### Searching crystals of space group Amm2 that contain oxygen for a given net spin moment per atom

The question was which of 14 crystals of space group Amm2 that contain oxygen has a net spin moment per atom of 0.200 μB, within 0.030 μB. I calculated the net spin moment per atom one candidate at a time with PBE+U in VASP. The table below collects the volume per atom of the candidates from earlier calculations.

| candidate | volume per atom (Å³) |
|---|---|
| Li2VAg2O4 | 14.7 |
| NaV6O15F | 11.5 |
| V6AgO15F | 11.6 |
| Rb4VCoO6 | 17.7 |
| V3CrO6F2 | 11.0 |
| BaLa3Ni2O8 | 13.9 |
| SrV2PbO6 | 14.0 |
| V9CrO15F5 | 11.0 |
| SrNi2PbO6 | 11.8 |
| V7FeO12F4 | 11.1 |
| V8Mn2O15F5 | 11.1 |
| Cr2O3F | 10.6 |
| LaGd3Cl4O4 | 18.4 |
| V4Ni2O9F3 | 10.9 |

For crystals of space group Amm2 that contain oxygen, previous results suggest that the volume per atom and the net spin moment per atom mostly move in opposite directions. Candidates with a larger volume per atom should therefore have a smaller net spin moment per atom, and I chose on that basis.

The first candidate was V9CrO15F5, and its net spin moment per atom came out as 0.533 μB.

Too high, so I picked BaLa3Ni2O8, whose volume per atom of 13.9 Å³ is larger. Its result was 0.214 μB.

Since this is within the tolerance, this crystal is the answer, found after two runs.